At which biaxial strain in the (0001) plane does the Fermi velocity of MgBi (WC type) reach 10.16 ×10⁵ m/s, within 0.05 ×10⁵ m/s? Calculations with PBE in FLEUR MaX-R8.1 answer this. The structures come from an earlier relaxation with PBEsol. We can compute the crystal only at -2, -1, 0, +1 and +2 %.

We start at -2 % and obtain 10.68 ×10⁵ m/s.

No setting lies past the first one, and that first run gives a value that is too high. The search therefore turns to the remaining side and tries 0 %, which produces 10.17 ×10⁵ m/s. The value falls inside the tolerance around the target, which ends the search after two runs.